Choosing the thickness of a film with (110) faces for a wanted electron affinity of HgSe (zinc blende)

Question: at which thickness of a film with (110) faces does the electron affinity of HgSe (zinc blende) reach 5.378 eV, within 0.040 eV? Calculations with LDA in GPAW answer it. Structures come from an earlier relaxation with r2SCAN. Calculations can be done at 4.3, 8.7, 13 and 17.4 Å and at no other settings.

The first run, at 13 Å, gives 5.245 eV. This is below the target. With a single run the direction is unclear, so 17.4 Å is tried next: 5.383 eV. This meets the target of 5.378 eV within tolerance, and no further runs are needed.